At which pressure does the lattice parameter a of CaY2CrO6 (R-3) come to 5.599 Å, within 0.006 Å? The question was answered with PBEsol calculations carried out in GPAW. Runs are available at 0, 4, 8 and 12 GPa and at no other settings, which means the setting in question can only be one of these.

A first calculation at 0 GPa yields 5.682 Å. It is known that pressure usually shortens the lattice parameters. With the current value too high, this pointed the search toward 8 GPa, and the run there gave 5.601 Å. This lies within the tolerance, so the search ends here after two runs.